Using PBEsol in Quantum ESPRESSO 7.5, we search for the biaxial strain in the (001) plane that gives BeSO4 (I-4) a longitudinal speed of sound of 5.48 km/s, within 0.01 km/s. At settings other than -2.4, -1.2, 0, +1.2 and +2.4 %, no runs could be done.

At 0 %, the first calculation gives 5.57 km/s.

Because the value is too high and one run gives no direction, a second calculation is done at -2.4 %. The result is 5.69 km/s.

The last step led away from the target. Switching to the other side at +1.2 % gives 5.53 km/s.

From a straight line through the last two runs, the target should be reached near +2.3 %. The run at +2.4 %, the nearest available setting, gives 5.48 km/s.

The result lies close enough to 5.48 km/s to count as a match, and the search stopped here.